A target isotopically pure lattice thermal conductivity at 300 K among crystals of space group R3m

The search covers 10 crystals of space group R3m. For each candidate, UPET 0.3.1 calculates the isotopically pure lattice thermal conductivity at 300 K with PET-MAD-S 1.6. The target is 33.49 W/(m K), with a tolerance of 1.00 W/(m K). The following table lists the mean atomic mass of the candidates, which is already known.

```
candidate  mean atomic mass (u)
In5SbAsP3                  86.4
Al5SbAsP3                  42.5
B5SbAsP3                   34.4
ZnCdSeS                    72.2
GeTe                      100.1
Si3Ge4Sn                   61.7
Ge5Sn3                     89.9
Al3GaSb4                   79.7
GaIn6P7                    69.7
Ga5SbAsP3                  63.8
```

Earlier results for crystals of space group R3m show that those with a higher mean atomic mass mostly have a lower isotopically pure lattice thermal conductivity at 300 K. This guides the choice of candidates.

The search begins with GaIn6P7, which gives an isotopically pure lattice thermal conductivity at 300 K of 38.26 W/(m K).

The value is too high. Al3GaSb4 is calculated next, because its mean atomic mass of 79.7 u is higher. The result is 34.08 W/(m K).

This crystal meets the tolerance. The search among candidates is complete.